**InAgSe2 (R-3m): adjusting strain along [1-100] under uniaxial stress to reach a target volume per atom**

At which strain along [1-100] under uniaxial stress does the volume per atom of InAgSe2 (R-3m) reach 21.733 Å³, within 0.008 Å³? We answer this with PBEsol calculations in VASP. The settings available for the runs are 0, +0.8, +1.6 and +2.4 %, and no others.

Run one is at +2.4 %. It gives 21.835 Å³.

The value so far is too high. Since stretching a crystal usually gives it more volume, we move to +0.8 %, which gives 21.730 Å³. This meets the target of 21.733 Å³ within the tolerance. The search is complete.